### Finding the share of Al replaced by Ti that gives AlN (rock salt) the wanted volume per atom

At which share of Al replaced by Ti does the volume per atom of AlN (rock salt) come to 8.33 Å³, within 0.08 Å³? Calculations with LDA in SIESTA answer this. The available settings are limited to 0, 25, 50, 75 and 100 %, and no runs are possible between or beyond them.

At 0 %, the first calculation gives 8.11 Å³. The starting setting sat at the edge of what is available, and the value it produced is too low. That leaves only settings on one side. Running 50 % next gives 8.77 Å³. A linear estimate from the last two runs puts the target at about 17 %. We run the nearest available setting, 25 %, and get 8.50 Å³. Between 0 % and 25 %, two adjacent settings, the result passes through 8.33 Å³, yet neither setting lands within the tolerance. The closest result is 8.50 Å³, from 25 %. A linear estimate places 8.33 Å³ at roughly 14 %.